**Sc2InN3 (P4/mmm): finding the share of Sc replaced by Y that gives the wanted volume per atom**

I looked for the share of Sc replaced by Y that gives Sc2InN3 (P4/mmm) a volume per atom of 13.200 Å³, allowing 0.100 Å³ either way. The calculations use r2SCAN in the unnamed plane-wave code. The available runs cover 0, 12.5, 62.5, 87.5 and 100 % and nothing in between.

My first calculation is at 0 %. It gives 11.825 Å³. My first run used a setting at one end of the available range, and the value came out too low. That left only the settings on one side. I ran 62.5 % next, and it gave 13.249 Å³. This lies close enough to the target of 13.200 Å³, and I stopped after two runs. An interpolation between the runs puts exactly 13.200 Å³ at about 60.3 %.